### Finding the pressure that gives FeCu6GeS8 (F-43m) a chosen net spin moment per atom

For FeCu6GeS8 (F-43m), the task is to find the pressure at which the net spin moment per atom equals 0.10 μB to within 0.01 μB. The runs below are LDA calculations done in VASP. Note the two steps: the structures were relaxed with PBEsol, and the properties were calculated afterwards with a different method. The set of allowed settings is limited to 0, 5, 10 and 20 GPa.

We start at 0 GPa. This gives 0.14 μB. The first run was made at an extreme setting, and the result was above the target. This leaves settings on one side only. We therefore try 5 GPa next and obtain 0.11 μB. This is within the tolerance, so the search ends after two runs.